In this example, runs with PBE+D3 in SIESTA 5.4.2 are made at different settings of pressure until the change in volume per atom of K2S (antifluorite) lies within 0.700 % of -17.660 %. The setting can take only the values 2, 4, 6 and 8 GPa, and each run uses one of these.

A first calculation at 2 GPa gives -7.973 %.

An extreme setting was used first, and the value it produced is above the target. Because no setting lies further out, the search proceeds inward to 6 GPa, which gives -17.762 %.

This is within the tolerance, so the search ends.